For AlGaIn2As4 (Pmm2), the bulk modulus depends on share of As replaced by P. The aim is a value of 69 GPa, within 1 GPa. The calculations are done with PBE in VASP. The settings at which a calculation may be performed are restricted to 0, 25, 50, 75 and 100 %.

The search begins at 0 %. There the value is 54 GPa. The first run used a setting at one end of the range. Its result was too low. Only settings on one side remain. The next run uses 50 %. It gives 62 GPa. The last two runs give a straight line. That line hits the target at roughly 94 %. So the next run is at 100 %. It yields 69 GPa. This is within the tolerance. The search ends here.